Suppose we need the density of Si2Ge2PbC (P3m1) to be 6.062 g/cm³, within 0.020 g/cm³. We find the biaxial strain in the (0001) plane that achieves this by calculating with rVV10 in the unnamed plane-wave code at one setting after another. The calculations can only be run at the following settings: -1.6, -0.8, 0, +0.8 and +1.6 %.

To start, we try 0 %, which gives 5.930 g/cm³. The result so far is too low. Since stretching a crystal usually lowers its density, the next setting should lie on the side that corrects this, so we ran -1.6 %, which gave 6.068 g/cm³. This meets the target within the tolerance, and the search stops here. All together, two runs were made. For exactly 6.062 g/cm³, interpolation between the runs points to roughly -1.530 %.